For Zn3CdTe4 (Pm) I wanted the share of Zn replaced by Mg at which the volume per atom reaches 28.7 Å³, within 0.2 Å³. I searched for it with LDA calculations in CP2K. The available settings are 0, 33.3, 66.7 and 100 %. No runs are possible between or beyond these values.

I began with a run at 100 % and got 33.2 Å³. My first run used a setting at one end of the available range, and its value was already too high. That left only the settings on one side, so I ran 33.3 % next, which gave 30.2 Å³. The direction was right, but the step was too short, so the next run was at 0 %. It gave 28.8 Å³. Since this lies within the tolerance, no further runs were needed. The search took three runs in total.